### Looking through crystals of space group P3m1 for a given Fermi velocity

Among 9 crystals of space group P3m1, one is sought whose Fermi velocity is 1.773 ×10⁵ m/s within 0.200 ×10⁵ m/s. Calculations with r2SCAN in VASP 6.6.1 are run on one candidate after another. All structures had been relaxed with PBEsol before these calculations. Already known for all candidates is the mean atomic mass, listed below.

```
candidate,mean atomic mass (u)
NbMoN2,54
CaGeP2,44
Hg2PI,140
GaAgSO,56
GaInTeSe,98
HfMoCN,75
TiMoN,53
CoCuSbAs,80
CoNiPd,75
```

The choice is guided by earlier results for crystals of space group P3m1. There, crystals with a higher mean atomic mass mostly had a higher Fermi velocity.

We start with TiMoN and get 5.165 ×10⁵ m/s.

The last result sits above the target. Next comes CaGeP2, with its lower mean atomic mass of 44 u, and it gives 1.913 ×10⁵ m/s.

This crystal meets the target, and we stop.